In this exercise we ask at which pressure the lattice parameter b of AgS2N (Imm2) reaches 8.856 Å, within 0.060 Å. We answer it with PBE+D3(BJ) calculations in VASP. For this exercise, a calculation can be done at 0, 2, 4 and 8 GPa, but not in between or beyond these values.

At 0 GPa, the first calculation gives 9.549 Å.

The value so far is too high. Since pressure usually shortens the lattice parameters, the next setting should be 4 GPa. It gives 8.846 Å.

This meets the target of 8.856 Å within the tolerance, which took two runs in all.

An interpolation between the runs shows that exactly 8.856 Å would come at about 3.94 GPa.